## Tuning the lattice parameter c of AlB3N4 (Imm2) by pressure

We searched for the pressure that brings the lattice parameter c of AlB3N4 (Imm2) to 4.691 Å within 0.001 Å, calculating each setting with PBE+D3(BJ) in the unnamed plane-wave code. Calculations are available only at 0, 1.5, 3 and 4.5 GPa, so the answer is limited to these settings.

We started at 0 GPa, which gives 4.706 Å. It is known that pressure usually shortens the lattice parameters. As the value so far is too high, the search turned to 3 GPa, where the result was 4.695 Å. From a straight line through the two latest points, the target should lie at about 4.1 GPa. The closest setting, 4.5 GPa, gives 4.691 Å. That is close enough to the target, 4.691 Å, and the search stops here after three runs.